## Finding the biaxial strain in the (0001) plane at which SrSb2O6 (P-31m) reaches a target minimum direct gap

For SrSb2O6 (P-31m), the biaxial strain in the (0001) plane is sought at which the minimum direct gap equals 5.96 eV to within 0.03 eV. The runs use PBE0@PBE in GPAW 26.7.0. Before these calculations, the structures were relaxed with PBE. Calculations can be done at -3.6, -2.4, -1.2 and 0 % and at no other setting.

At -1.2 %, the first run gives 5.65 eV. The result falls short of the target, and a single run gives no direction. A second run at -3.6 % yields 5.97 eV. This agrees with 5.96 eV to within the tolerance, and the search is complete. Between the runs, an interpolation gives about -3.53 % as the setting for exactly 5.96 eV.